Searching crystals of space group I-4m2 for a target formation energy

Which of 11 crystals of space group I-4m2 has a formation energy of -1.949 eV/atom, within 0.060 eV/atom? The formation energy is calculated for one candidate at a time, with r2SCAN in VASP 6.6.1. Table of mean nearest-neighbour distances, one per candidate, from earlier calculations:

| candidate | mean nearest-neighbour distance (Å) |
|---|---|
| TiMoN | 2.0921 |
| HfGeSn2O8 | 1.9264 |
| Sc2SnSe4 | 2.6846 |
| In3AsP2 | 2.5767 |
| Zn5Te4Se | 2.5973 |
| Ga2CuAsS2 | 2.3335 |
| Ga2CuPS2 | 2.3111 |
| Ga2CuSbS2 | 2.3868 |
| Y2ScInN4 | 2.3259 |
| YSc2AlN4 | 2.1775 |
| ScNbSi2O8 | 1.6984 |

Among crystals of space group I-4m2, a larger mean nearest-neighbour distance mostly goes with a higher formation energy. This is known from earlier results. The search uses it to pick candidates.

1. The first candidate is Y2ScInN4. Its formation energy comes out as -1.502 eV/atom.
2. That is too high. Next comes a crystal with a smaller mean nearest-neighbour distance: YSc2AlN4, at 2.1775 Å. It gives -1.755 eV/atom.
3. A straight line through the last two results puts the target at a mean nearest-neighbour distance of about 2.0637 Å. TiMoN comes nearest among those left, at 2.0921 Å. It gives -0.924 eV/atom.
4. The result for TiMoN moved away from the target, against the rule of thumb. The mean nearest-neighbour distance is not all that counts. The search goes on. To bring the value down toward the target, we try a smaller mean nearest-neighbour distance. ScNbSi2O8, at 1.6984 Å, gives -3.189 eV/atom.
5. Drawing a straight line through the last two results gives a mean nearest-neighbour distance of about 1.9139 Å. HfGeSn2O8, at 1.9264 Å, is the nearest candidate left. Its result is -1.918 eV/atom.

This is the crystal that was looked for. The search ends here.